The question addressed here is which pressure yields a Fermi velocity of 3.559 ×10⁵ m/s for NiAgAsBr (R3m), within 0.010 ×10⁵ m/s. It is answered by PBEsol calculations in FLEUR. Prior to these calculations, all structures had been relaxed with PBE. Only the settings 0, 1.5, 3, 4.5 and 6 GPa could be sampled in the runs.

The initial run is performed at 0 GPa and gives 3.286 ×10⁵ m/s. Since the value at the extreme setting used first was too low, the search was continued on the only remaining side, with 1.5 GPa. A value of 3.366 ×10⁵ m/s was obtained.

The straight line through the two latest values crosses the target at roughly 5.1 GPa. Accordingly, 4.5 GPa is chosen as the nearest available setting, and 3.498 ×10⁵ m/s is obtained. The last two runs define a straight line that meets the target near 5.9 GPa. The closest setting that can be used is 6 GPa, which gives 3.555 ×10⁵ m/s. The result therefore agrees with the target of 3.559 ×10⁵ m/s within the tolerance, so no further runs were made. In total, four runs were required.